Among 10 crystals of space group Cm, we seek one whose effective hole mass is 0.11 mₑ, to within 0.02 mₑ. Runs in CP2K with PBE+D3(BJ) give the effective hole mass candidate by candidate. Earlier calculations supply the minimum direct gaps listed here for all candidates.

| candidate | minimum direct gap (eV) |
|---|---|
| MgZn2CdSe4 | 1.186 |
| Ga8Se7S | 0.802 |
| AlInBAs3 | 0.470 |
| MgZn2CdO4 | 0.720 |
| In3TeSeS | 0.368 |
| Al3In2As4P | 0.997 |
| AlAgBr2Cl2 | 2.458 |
| MgZn2CdS4 | 1.919 |
| MgZn2CdTe4 | 1.096 |
| Ga4As3P | 0.621 |

For crystals of space group Cm, earlier results link a larger minimum direct gap to a larger effective hole mass in most cases. The search uses this to pick candidates.

The first calculation treats Ga8Se7S and yields 0.22 mₑ. That is too high, so the next candidate has a smaller minimum direct gap: Ga4As3P, at 0.621 eV. It gives 0.10 mₑ. This crystal is the one the search looks for, and the search ends after two runs.